Using VASP at the r2SCAN level, we search for the pressure at which LiScAg2Cl6 (Fm-3m) attains a volume per atom of 20.30 Å³, to within 0.10 Å³. No settings other than 0, 1.5, 3, 4.5 and 6 GPa were included in the calculations.

An initial run at 0 GPa yields 22.95 Å³. The result to date is too high. It is established that pressure lowers the volume per atom, so the search continues with 1.5 GPa, for which a value of 22.09 Å³ is obtained. A linear estimate from the two latest runs gives approximately 4.6 GPa. Running at the nearest available setting, 4.5 GPa, yields 20.79 Å³. A linear estimate based on the last two runs places the target near 5.6 GPa. The closest setting available is 6 GPa, which yields 20.27 Å³. Agreement with 20.30 Å³ is thus achieved within the tolerance, concluding the search after four runs.